We look for the biaxial strain in the (0001) plane at which Ti (hcp) has a product of resistivity and mean free path of 11.90 ×10⁻¹⁶ Ω m², within 0.03 ×10⁻¹⁶ Ω m². All runs use PBEsol in VASP. At present, runs can be done only at -3.6, -2.4, -1.2 and 0 %.

Run 1 at 0 % gives 11.31 ×10⁻¹⁶ Ω m². Result of the first run: too low, at the end of the range of settings. The search therefore continues on the one remaining side, with -2.4 %, which gives 11.72 ×10⁻¹⁶ Ω m².

A linear estimate from the last two runs puts the target near -3.5 %. We run at -3.6 %, the closest available setting, and get 11.90 ×10⁻¹⁶ Ω m². This is within tolerance of the target, so the search ends.